# The biaxial strain in the (0001) plane at which Zn2Cd4Se5S (P3m1) reaches a set mean nearest-neighbour distance

At which biaxial strain in the (0001) plane does the mean nearest-neighbour distance of Zn2Cd4Se5S (P3m1) come to 2.518 Å, within 0.001 Å? The search answers this with r2SCAN calculations in VASP 6.6.1. Calculations are available only at -1.5, -1, -0.5 and 0 %.

A first calculation at -0.5 % yields 2.526 Å. A result that is too high calls for a change of setting. The change is chosen because stretching a crystal usually moves its atoms apart. -1.5 % is taken next. It yields 2.518 Å. This value is close enough to the target. The search is complete.